# Finding a target density among crystals that contain zirconium

Among 8 crystals that contain zirconium, one with a density of 5.32 g/cm³ (tolerance 0.09 g/cm³) is wanted. Candidates are calculated singly with rev-vdW-DF2 in Quantum ESPRESSO 7.5. The candidates and their known mean atomic masses are listed here.

\begin{tabular}{lr}
\hline
candidate & mean atomic mass (u) \\
\hline
ZrSn3Se8 (P-3m1) & 90 \\
ZrTi2S6 (P-3m1) & 42 \\
Zr2Ge2SnC (P3m1) & 76 \\
Zr2WSnTe8 (P3m1) & 125 \\
ZrHfS4 (P-3m1) & 66 \\
ZrS2 (fluorite) & 52 \\
Zr2HfTiSe8 (P2/m) & 87 \\
ZrPtSe2S2 (P3m1) & 85 \\
\hline
\end{tabular}

For crystals that contain zirconium, earlier results link a higher mean atomic mass to a higher density in most cases. This trend guides which candidate is tried next.

The search begins with Zr2HfTiSe8, whose density is 5.93 g/cm³. The result is above the target. We move to a lower mean atomic mass and try ZrHfS4 (66 u), which gives 4.92 g/cm³. A straight line through the last two results puts the target at a mean atomic mass of about 74 u. Of the remaining candidates, Zr2Ge2SnC comes nearest (76 u) and gives 5.83 g/cm³. The search was aimed at 5.32 g/cm³ and is now closed without a result. Going by the results and the rule used to pick candidates, the mean atomic mass should lie between 66 u and 76 u. No untried candidate sits in that interval. The best approach came from ZrHfS4, with 4.92 g/cm³.